### Which of the crystals that contain hafnium has the target density?

We look for a crystal with a density of 3.5 g/cm³, give or take 0.2 g/cm³, among 10 crystals that contain hafnium. The density is computed for one candidate after another, with PBE+D3(BJ) in VASP 6.6.1.

For every candidate, the mean atomic mass is known in advance. Here they are:

| candidate | structure | mean atomic mass (u) |
|---|---|---|
| HfSeS | P-3m1 | 96.51 |
| HfSnS4 | P-3m1 | 70.91 |
| HfWSe3S | P3m1 | 105.22 |
| HfCl3 | P6_3/mcm | 71.21 |
| HfSnSeS3 | P3m1 | 78.73 |
| HfTiBrCl7 | P1 | 55.44 |
| HfReTe2S2 | P3m1 | 114.00 |
| Hf3Te3Se2S | Cm | 123.14 |
| ZrHfSeS3 | Pm | 74.14 |
| ZrHfTa2Te8 | P2/m | 137.70 |

Earlier results for crystals that contain hafnium show that those with a higher mean atomic mass mostly have a higher density, which helps choose where to look next. The search begins with ZrHfSeS3. Its density is 5.5 g/cm³. Being too high, this points towards a lower mean atomic mass. The candidate HfTiBrCl7, with a mean atomic mass of 55.44 u, gives 3.4 g/cm³. So this is the one, and no further candidates need checking.